# Searching among crystals of space group I4mm that contain copper for a given bulk modulus

Which of 13 crystals of space group I4mm that contain copper has a bulk modulus of 144 GPa, within 5 GPa? The bulk modulus is calculated with PET-OMat-S in UPET, one candidate at a time. The table lists the formation energy of each candidate, taken from earlier calculations.

```json
[
  {"candidate": "NiCu2AuSn2", "formation energy (eV/atom)": -0.09},
  {"candidate": "BaCuSn3", "formation energy (eV/atom)": -0.40},
  {"candidate": "Cu2Au2SnSb", "formation energy (eV/atom)": -0.07},
  {"candidate": "BaCuGe3", "formation energy (eV/atom)": -0.35},
  {"candidate": "La4Al12CuAgAu2", "formation energy (eV/atom)": -0.57},
  {"candidate": "AlCuAg", "formation energy (eV/atom)": -0.11},
  {"candidate": "TiCu2AgW", "formation energy (eV/atom)": 0.22},
  {"candidate": "TiNbCu3", "formation energy (eV/atom)": 0.02},
  {"candidate": "CoNiCu", "formation energy (eV/atom)": 0.06},
  {"candidate": "Sc2Hf2Cu3Ag", "formation energy (eV/atom)": -0.15},
  {"candidate": "CoCu3Ag", "formation energy (eV/atom)": 0.15},
  {"candidate": "TiAlCu", "formation energy (eV/atom)": -0.30},
  {"candidate": "CoCuPt", "formation energy (eV/atom)": -0.01}
]
```

Previous results for crystals of space group I4mm that contain copper relate the two properties. Those with a higher formation energy mostly have a higher bulk modulus, and this directs the choice. The first candidate is BaCuGe3. Its bulk modulus comes out as 58 GPa. The value lies below the target. Next comes CoCu3Ag, which has a higher formation energy, namely 0.15 eV/atom, and gives 135 GPa. A straight line through the two most recent points reaches the target at a formation energy of roughly 0.21 eV/atom. The nearest candidate left is TiCu2AgW, at 0.22 eV/atom, and its result is 144 GPa. The search is complete. This crystal is the one that was looked for.